Looking for a target density among crystals of space group P4/mmm that contain carbon

Out of 12 crystals of space group P4/mmm that contain carbon, we want the one with a density of 11.11 g/cm³, give or take 0.30 g/cm³. Each candidate gets its own PW91 run in GPAW. First, the mean atomic mass. We already have it for all of them:

```
candidate  mean atomic mass (u)
HfWC2                     96.59
HfTaC2                    95.87
TaWC2                     97.20
TaMoC2                    75.23
TaNbC2                    74.47
ZrTaC2                    74.05
TaVC2                     63.98
HfAlC2                    57.37
TiVC2                     30.71
TiTaC2                    63.21
TiNbC2                    41.20
HfTiC2                    62.59
```

Earlier results for crystals of space group P4/mmm that contain carbon show a pattern. Those with a higher mean atomic mass mostly have a higher density. We use that to pick the next candidate. First candidate: ZrTaC2. Result: 10.25 g/cm³. That's below the target. We go for a higher mean atomic mass: TaMoC2, with 75.23 u. Result: 11.54 g/cm³. That's above the target. We go for a lower mean atomic mass: TaNbC2, with 74.47 u. Result: 11.02 g/cm³. That is within the tolerance of the target. So we have found it, after three runs.